**A target effective electron mass among crystals that contain carbon**

Target: an effective electron mass of 0.31 mₑ, within 0.01 mₑ. Candidates: 8 crystals that contain carbon. Each is calculated in turn with PBEsol+D3 in SIESTA. All geometries come from an earlier relaxation with PBEsol.

Below is the band gap for each candidate, as found in earlier calculations.

```
candidate,structure,band gap (eV)
Si6SnC7,R3m,0.4
Si2CO6,C222,5.9
Ge5PbC6,P3m1,1.0
Sn5PbC6,P3m1,0.6
Sn2CO6,C222,1.6
Ge2CO6,C222,3.3
Si4Ge3SnC8,R3m,1.2
Si4GeSn3C8,R3m,0.8
```

Earlier results for crystals that contain carbon show that those with a larger band gap mostly have a larger effective electron mass. This guides the choice of candidate. The search starts with Ge5PbC6, which gives 0.40 mₑ. The result exceeds the target, so a crystal with a smaller band gap follows. Sn5PbC6, with 0.6 eV, gives 0.07 mₑ. A straight line through the last two results puts the target at a band gap of about 0.9 eV. Si4GeSn3C8 comes nearest among those left, at 0.8 eV, and gives 0.31 mₑ. That matches 0.31 mₑ within the tolerance. The search stops after three runs.